Which of 12 crystals of space group Cm has a minimum direct gap of 0.98 eV, to within 0.08 eV? The minimum direct gap is obtained candidate by candidate from LDA calculations in CP2K.

Values of mean nearest-neighbour distance for the candidates, obtained in earlier calculations, are collected in the table below.

```
candidate    mean nearest-neighbour distance (Å)
MgTiO3                                     1.927
Al3In2BN6                                  1.816
In2Sb2Te3S3                                2.684
AlGaInN3                                   1.933
MgZn2CdTe4                                 2.654
Ga3AlN4                                    1.907
Zn4Se3S                                    2.362
Al5GaAs2P4                                 2.363
Cd5HgTe6                                   2.793
B3AsP2                                     1.954
Si13Ge                                     2.334
ScCuI3Br                                   2.659
```

In earlier work on crystals of space group Cm, crystals with a larger mean nearest-neighbour distance were mostly found to have a smaller minimum direct gap. The search uses this tendency to select candidates. The first candidate is ScCuI3Br, with a minimum direct gap of 0.31 eV. This is too low, so a crystal with a smaller mean nearest-neighbour distance is taken next: Si13Ge, whose mean nearest-neighbour distance is 2.334 Å. It gives 0.71 eV. A result below the target calls for a crystal with a smaller mean nearest-neighbour distance. The next candidate, B3AsP2 (1.954 Å), gives 1.37 eV. The search ended without a match. The results so far and the rule that guided the search place the wanted crystal at a mean nearest-neighbour distance between 1.954 Å and 2.334 Å, but none of the untried candidates lies in that range. The closest result was that of Si13Ge, at 0.71 eV.